The question was which strain along [100] under uniaxial stress brings the volume per atom of Cd2SeS (P-4m2) to 27.888 Å³, give or take 0.020 Å³. I answered it with PET-OMat-S runs in UPET. We can only run it at -2, -1, 0, +1 and +2 %.

I began with a run at 0 %. It came out at 27.974 Å³. So far the value is too high. Since stretching a crystal usually gives it more volume, the next setting should be -2 %. It gives 27.789 Å³. A linear estimate from the last two runs puts the target near -0.9 %. I used -1 %, the closest setting available. The result was 27.885 Å³. This lies within the tolerance of the target. The search took three runs.

For reference, this is the full list of runs in the order they were done.

| strain (%) | volume per atom (Å³) |
|---|---|
| 0 | 27.974 |
| -2 | 27.789 |
| -1 | 27.885 |